For ZnSnO3 (R3c), the strain along [1-100] under uniaxial stress is sought at which the volume per atom amounts to 11.48 Å³, with a tolerance of 0.01 Å³. Calculations with PBEsol in SIESTA 5.4.2 serve to find it. The settings open to calculation are restricted to 0, +1.5, +3 and +4.5 %.

The search is begun at +3 %, where 11.54 Å³ is obtained. Because the current result is too high and stretching a crystal usually gives it more volume, the search proceeds to 0 %. The value found there is 11.43 Å³.

A straight line drawn through the last two points meets the target at about +1.4 %. The next run is carried out at the nearest available setting, +1.5 %, with the result 11.48 Å³. This value lies within the tolerance of the target, so the search is concluded after three runs.